## Screening crystals of space group R3 that contain oxygen by Debye temperature

Find one of 11 crystals of space group R3 that contain oxygen whose Debye temperature is 573.7 K, within 10.0 K. You compute the candidates one after another using SevenNet-0 in SevenNet. The table below lists the mean atomic mass of every candidate, which is already known.

```json
[
  {"candidate": "ScAl3O6", "mean atomic mass (u)": 22.2},
  {"candidate": "Ba3Mg2CdB3O9F3", "mean atomic mass (u)": 38.4},
  {"candidate": "LuScAlInO6", "mean atomic mass (u)": 45.8},
  {"candidate": "ScGa3O6", "mean atomic mass (u)": 35.0},
  {"candidate": "Mg2HfSiO6", "mean atomic mass (u)": 35.1},
  {"candidate": "AlGa2InO6", "mean atomic mass (u)": 37.7},
  {"candidate": "MgHfCdGeO6", "mean atomic mass (u)": 48.4},
  {"candidate": "GaInBi2O6", "mean atomic mass (u)": 69.8},
  {"candidate": "MgZnSiGeO6", "mean atomic mass (u)": 28.6},
  {"candidate": "ScIn3O6", "mean atomic mass (u)": 48.5},
  {"candidate": "MgHfZnSnO6", "mean atomic mass (u)": 48.3}
]
```

Past results for crystals of space group R3 that contain oxygen guide the search. In these crystals a higher mean atomic mass mostly means a lower Debye temperature.

You start with ScIn3O6, which gives 428.7 K. Since the value falls short of the target, Mg2HfSiO6 comes next, with a lower mean atomic mass of 35.1 u. It gives 580.5 K. That matches the target of 573.7 K, and the search ends after two runs.